## Searching over the strain along [001] under uniaxial stress to reach a target volume per atom for Cu2ZnSnS4 (I-4)

We searched for the strain along [001] under uniaxial stress at which Cu2ZnSnS4 (I-4) had a volume per atom of 19.82 Å³, allowing a deviation of 0.01 Å³. All runs used r2SCAN+SOC in the unnamed code. We restricted ourselves to 0, +1, +2 and +3 %, because no calculations could be carried out at any other setting.

As a starting point we chose +3 %. The result was 19.95 Å³. At this point the value was too high. We knew that stretching a crystal usually gives it more volume, so we chose +2 % as the next setting, on the side that this pointed to. It gave 19.91 Å³. A straight line through the last two runs reached the target at about -0.3 %. The nearest setting available was 0 %, which gave 19.82 Å³. This was within the tolerance, so the search stopped here.

To review the procedure, the table below shows every run in the order in which it was performed.

```
strain (%)  volume per atom (Å³)
3                          19.95
2                          19.91
0                          19.82
```